**The volume per atom of crystals of space group P-4m2 that contain nitrogen and the choice of a crystal**

Calculations with PET-MAD-S 1.6 in UPET, one candidate at a time, are to find which of 13 crystals of space group P-4m2 that contain nitrogen has a volume per atom of 28.669 Å³ within 0.600 Å³.

The candidates and their known mean atomic mass are these:

| candidate | mean atomic mass (u) |
|---|---|
| Al3Cu3N2F6 | 29.54 |
| CsZrCuN2 | 63.14 |
| GaAlN2 | 31.18 |
| Ga3InN4 | 47.50 |
| ZrHfN2F2 | 55.95 |
| ScInN2 | 46.95 |
| YGaN2 | 46.66 |
| Ba2Hf2N3F3 | 73.07 |
| Ni2NCl | 41.71 |
| Ba3Zr3In2N2 | 94.33 |
| AlBN2 | 16.45 |
| In4Sb3N | 104.82 |
| BSbN2 | 40.15 |

Among crystals of space group P-4m2 that contain nitrogen, a higher mean atomic mass has mostly come with a larger volume per atom in earlier results, which guides the selection.

The search starts with ZrHfN2F2, which gives 11.423 Å³.

The result is too low, which points to a higher mean atomic mass. The next candidate is therefore In4Sb3N, with a mean atomic mass of 104.82 u, and it gives 28.886 Å³.

The result meets the target of 28.669 Å³ within the tolerance, so this is the crystal sought.